At which shear strain between [001] and [100] does the mean nearest-neighbour distance of NiPdSi2 (Pmn2_1) reach 2.3472 Å, within 0.0007 Å? We answer this with calculations using PBE in the unnamed plane-wave code. Runs are available at 0, +1.8, +3.6 and +5.4 % and at no other settings.

A first calculation at 0 % yields 2.3571 Å. The value from the first run, made at the end of the range, is too high. The remaining settings all lie on one side, so +1.8 % comes next. It yields 2.3520 Å. From a linear estimate through the last two runs we get about +3.5 %, so we run at the nearest available setting, +3.6 %. It gives 2.3472 Å. We are now close enough to the target of 2.3472 Å, and the search is complete after three runs.

It helps to collect all the runs in one place, so the table below gives them in the order they were made.

| strain (%) | mean nearest-neighbour distance (Å) |
|---|---|
| 0 | 2.3571 |
| 1.8 | 2.3520 |
| 3.6 | 2.3472 |